## On the pressure required for a given volume per atom of Pd2Ge (P6_3/mmc)

At what pressure does the volume per atom of Pd2Ge (P6_3/mmc) reach 14.86 Å³, to within 0.04 Å³? This question is addressed here by calculations with PET-OMat-S in UPET 0.3.1. The set of settings at which calculations were possible is limited to 0, 2.5, 5, 7.5 and 10 GPa.

The search begins at 10 GPa, where the value obtained is 14.46 Å³.

The search has so far produced a value that is too low. As pressure lowers the volume per atom, the next run is made at 5 GPa, which returns 14.86 Å³. With this result inside the tolerance, the search is complete after two runs.